How the strain along [100] under uniaxial stress can be chosen to give ZrHfMo4O16 (C2/m) a set band gap

The question for ZrHfMo4O16 (C2/m) is this: at which strain along [100] under uniaxial stress does its band gap come to 2.768 eV, within 0.003 eV? Calculations with PBEsol in GPAW will tell us. The calculations, however, can be carried out only at 0, +1, +2 and +3 %, so any answer has to come from among these settings.

The first run, at 0 %, gives 2.763 eV. A value that is too low at an end of the range tells us which way to go, since settings exist on one side only. The next step is +2 %, and this run gives 2.811 eV. The results at 0 % and +2 % bracket the target. We therefore run at +1 %, between the two, and obtain 2.770 eV. This meets the target of 2.768 eV within the tolerance, which brings the search to an end. To reach exactly 2.768 eV, interpolation between the runs indicates a setting of about +0.71 %.